The target was a minimum direct gap of 3.79 eV, within 0.01 eV, for SiO2 (P3_121), to be reached by choosing the thickness of a film with (0001) faces. The calculations were done with PBE in SIESTA 5.4.2. The settings open to the runs were limited to 5.5, 9.1, 12.7 and 16.4 Å.

At 5.5 Å, the first result was 3.56 eV. Starting from an extreme setting gave a value that was too low. With every remaining setting on one side, 12.7 Å was tried next, and the result was 3.79 eV. That value was close enough to 3.79 eV, and the search stopped there, having taken two runs.